**Candidates with a given Fermi velocity from crystals of three elements**

This section looks for a crystal among 13 crystals of three elements whose Fermi velocity is 5.82 ×10⁵ m/s, within 0.20 ×10⁵ m/s. Candidates are calculated one after another with PBE in GPAW 26.7.0.

Earlier calculations give the mean nearest-neighbour distance for every candidate, as listed here.

| candidate | mean nearest-neighbour distance (Å) |
|---|---|
| FeCo2Ni (P4mm) | 2.4815 |
| BePt2Si (Heusler) | 2.5739 |
| SbBrO2 (P4/mmm) | 2.1411 |
| TaCo2Ag (P4/mmm) | 2.6295 |
| AlCuPt2 (I-4m2) | 2.6823 |
| BePt2Ge (Heusler) | 2.6263 |
| ZrTaN2 (P3m1) | 2.0450 |
| Cu2BiBr (P-6m2) | 2.7796 |
| LiMgSb (half-Heusler) | 2.7613 |
| LiCd2Ge (F-43m) | 2.9625 |
| TiMoGe2 (P4mm) | 2.6853 |
| AgAuSn2 (P-3m1) | 2.8590 |
| NiRhRu (P3m1) | 2.5934 |

For crystals of three elements, earlier results suggest that the Fermi velocity is mostly higher where the mean nearest-neighbour distance is larger. Candidates are chosen with this in mind. For TaCo2Ag, the first candidate, the result is 3.88 ×10⁵ m/s. Too low. The search turns to AgAuSn2, whose mean nearest-neighbour distance of 2.8590 Å is larger, and finds 10.21 ×10⁵ m/s. A straight line through the last two results puts the target at a mean nearest-neighbour distance of about 2.6998 Å. Of the remaining candidates, TiMoGe2 comes nearest (2.6853 Å), and it gives 4.90 ×10⁵ m/s. The result falls short of the target. Moving to a larger mean nearest-neighbour distance, the next candidate is Cu2BiBr (2.7796 Å), which gives 5.67 ×10⁵ m/s. The search ends here, since this crystal meets the target of 5.82 ×10⁵ m/s.